### Finding the biaxial strain in the (0001) plane that gives MgMn6Ga3As3 (P-6m2) the wanted volume per atom

Using PBE in GPAW 26.7.0, we look for the biaxial strain in the (0001) plane at which MgMn6Ga3As3 (P-6m2) reaches a volume per atom of 14.76 Å³, allowing 0.03 Å³ either way. Only a fixed set of settings is available for runs, namely 0, +0.8, +1.6 and +2.4 %.

The first run, at 0 %, gives 14.56 Å³.

So far the result is too low. The physics helps here: stretching a crystal usually gives it more volume. Following that, we go to +0.8 %, which gives 14.74 Å³.

This is close enough to the target of 14.76 Å³, which ends the search after two runs.